**Si4GeSn3 (P3m1): finding the biaxial strain in the (0001) plane that gives the wanted in-plane stress**

To find the biaxial strain in the (0001) plane at which the in-plane stress of Si4GeSn3 (P3m1) comes to 1.01 GPa, give or take 0.30 GPa, I did a series of r2SCAN+D3(BJ) runs in VASP. I have -1.6, -0.8, +0.8 and +1.6 % to choose from when setting up runs, and nothing in between.

First run: −0.8 %, result −1.30 GPa. The result so far is too low. Since more stretching needs more tensile stress, I moved to +0.8 %, which gives 1.22 GPa.

That is within the tolerance, so the search ends here. For exactly 1.01 GPa, interpolation between the runs gives about +0.667 %.